Target: a volume per atom of 11.61 Å³ (tolerance 0.05 Å³) for GeC (P3m1), to be reached by adjusting the pressure. Method r2SCAN, code VASP. Only the settings 0, 5, 10 and 20 GPa are available for runs.

A first calculation at 10 GPa yields 11.37 Å³. The result so far is too low, and pressure lowers the volume per atom. This points to 0 GPa. Result: 11.93 Å³. A linear estimate from the last two runs puts the target near 5.7 GPa. The next run is at 5 GPa, the closest setting available, and gives 11.64 Å³. This is within the tolerance, and the search ends after three runs.